**Which of the crystals that contain nitrogen reaches a given electronic permittivity**

Among 11 crystals that contain nitrogen, the search looks for one with an electronic permittivity of 4.258 (within 0.200). Each candidate is calculated separately with LDA in Quantum ESPRESSO. The crystal structures had been relaxed with PBE before these calculations were made.

For each candidate, the band gap is already known from previous calculations. These values are listed below.

```
candidate          band gap (eV)
Ge3N4 (I-43d)                1.6
Zr3N4 (I-43d)                1.4
Si3N4 (I-43d)                3.9
KNO3 (R3m)                   2.9
Si3N4 (P6_3/m)               4.1
AlGaInN3 (P3m1)              1.0
BN (zinc blende)             4.4
ScInN2 (R-3m)                1.8
Li2HfN2 (P-3m1)              1.8
AlN (zinc blende)            3.2
ScGaInN3 (P3m1)              1.4
```

Within crystals that contain nitrogen, previous results show an opposite trend between the two properties: as the band gap increases, the electronic permittivity mostly decreases. The next candidate is chosen with this in mind.

First, Li2HfN2 is calculated. Its electronic permittivity is 7.143. That is above the target. The next candidate therefore has a larger band gap: AlN, at 3.2 eV, which gives 4.570. The last result is too high, so a crystal with a larger band gap is next: Si3N4 (I-43d), whose band gap is 3.9 eV. It gives 4.729. Against the rule of thumb, the result moved away from the target with Si3N4 (I-43d). The band gap does not account for everything, so the search goes on. To bring the result down, the search picks a crystal with a larger band gap: Si3N4 (P6_3/m) (4.1 eV). It gives 4.309. The search stops here, since this crystal is the one that was looked for.